Search of films with (110) faces that contain selenium for a specified value of work function

This section describes a search among 12 films with (110) faces that contain selenium for one whose work function equals 2.46 eV, within 0.08 eV. Each candidate is calculated individually with PBEsol in the unnamed code. The mean nearest-neighbour distance of each candidate is known from earlier calculations and is listed below.

```
candidate         crystal structure                     film  mean nearest-neighbour distance (Å)
LaSe(110)                 rock salt                   12.8 Å                                 2.96
GeSe2(110)                        –   7 Å, Se at the surface                                 2.43
LaYSe2(110)                       –    8 Å, Y at the surface                                 2.87
Pd4As4Se3S(110)                   –    9 Å, S at the surface                                 2.39
V4SeO7(110)                       –  13 Å, Se at the surface                                 1.91
Cu4SeO(110)                   P-43m                    9.9 Å                                 1.97
Ti5Te2Se2(110)                 C2/m                   10.0 Å                                 2.55
Sc5As4Se(110)                  I4/m                    6.0 Å                                 2.60
PdAsSe(110)                   P2_13                    4.3 Å                                 2.42
Cd2TeSe(110)                      –   8 Å, Te at the surface                                 2.78
Ti9Se4O14(110)                    –  12 Å, Se at the surface                                 1.96
Pd4As4TeSe3(110)                  –   9 Å, Te at the surface                                 2.47
```

Among films with (110) faces that contain selenium, a larger mean nearest-neighbour distance has mostly been found together with a smaller work function in earlier results, and the search is directed accordingly.

Pd4As4TeSe3(110) is taken as the first candidate. The calculated work function is 4.79 eV.

As the result is too high, a candidate with a larger mean nearest-neighbour distance is taken next. For LaSe(110) (2.96 Å), the calculation gives 2.45 eV.

The value agrees with the target of 2.46 eV within the tolerance, so this crystal is the one being looked for.